**Finding the pressure that gives Ba3ZrSn2O9 (P4/mmm) the minimum direct gap we want**

To find the pressure at which the minimum direct gap of Ba3ZrSn2O9 (P4/mmm) comes to 1.76 eV (within 0.02 eV), I did a series of LDA calculations with SIESTA. These calculations start from structures that had already been relaxed with PBEsol. The setup allows runs at 0, 2, 4, 6 and 8 GPa, but not at any other setting.

The run at 0 GPa came first, with 1.53 eV. After the first result came back too low at an end of the range, the search could only go one way. 4 GPa was next in line and returned 1.77 eV. This lands close enough to the target of 1.76 eV, and the search ended after two runs.